For AgAu4Pd (P-6m2), a mean nearest-neighbour distance of 2.657 Å is targeted, with a tolerance of 0.003 Å. The pressure is varied, and each setting is calculated with PBEsol in SIESTA. The available runs cover the settings 0, 3, 6, 9 and 12 GPa. No other setting can be run.

A first calculation is made at 0 GPa. It yields 2.691 Å.

It is known that pressure usually brings the atoms closer together. With the current value too high, this fixes the side on which the next setting lies. The run at 6 GPa gave 2.658 Å.

With this result, the target of 2.657 Å is met within the tolerance. The search is complete.